The aim is to find the strain along [100] under uniaxial stress at which the density of SrHfTiPbO6 (Pmm2) reaches 7.886 g/cm³, to within 0.005 g/cm³. Calculations with PBEsol in Quantum ESPRESSO are used for this. Only the following settings can be calculated: -3.6, -2.4, -1.2 and 0 %.

First run: 7.798 g/cm³ at 0 %. So far the value is too low. It is known that stretching a crystal usually lowers its density. Accordingly, -1.2 % is tried next and gives 7.834 g/cm³. A linear estimate from the last two runs puts the target near -2.9 %. The closest setting available, -2.4 %, gives 7.864 g/cm³. Drawing a straight line through the last two results gives about -3.3 %, so the next run is at -3.6 %, the nearest setting. It gives 7.889 g/cm³. The result is close enough to the target, and no further runs are needed.